## Search for the biaxial strain in the (10-10) plane at which CdSnO3 (R-3) reaches a set band gap

Using Quantum ESPRESSO with PBEsol, I determine at which biaxial strain in the (10-10) plane the band gap of CdSnO3 (R-3) is 0.999 eV, to within 0.008 eV. The set of settings I can compute is fixed to 0, +1, +2 and +3 %, and no other setting can be checked.

I start at 0 %. The result is 1.044 eV. I began at the extreme setting of the range. That result was above the target, which leaves only the settings on one side. With +1 % I get 0.996 eV. This is close enough to 0.999 eV, so no further run is needed.